The target is a longitudinal speed of sound of 9.0 km/s, within 0.1 km/s, among 10 crystals that contain boron. Each candidate's longitudinal speed of sound is calculated in turn with PBEsol in the unnamed code.

Earlier calculations already give the mean nearest-neighbour distance of every candidate. They are listed below.

| candidate | structure | mean nearest-neighbour distance (Å) |
|---|---|---|
| Pt2B | Pnnm | 2.1482 |
| Ba3BPO3 | P6_3/mmc | 2.1287 |
| Ga4B2Sb3As3 | P3m1 | 2.3785 |
| YB2C2 | P4/mbm | 1.7459 |
| B7Sb2As2P3 | R3m | 2.0290 |
| ThRu3B2 | P6/mmm | 2.3367 |
| Mo2BAs | P-6m2 | 2.3390 |
| Al2B4Sb2As3P | Cm | 2.1650 |
| Li2InBS4 | I-4 | 2.1236 |
| ZrCoBC | P4/nmm | 1.8324 |

Earlier results for crystals that contain boron point to a rule that holds for most of them: a larger mean nearest-neighbour distance goes with a lower longitudinal speed of sound. The candidates were picked on that basis.

The first candidate is Li2InBS4, with a longitudinal speed of sound of 5.2 km/s.

That is too low, so the next candidate has a smaller mean nearest-neighbour distance: YB2C2, at 1.7459 Å. It gives 9.0 km/s.

So this crystal is the one that was wanted, and no further candidates need to be checked.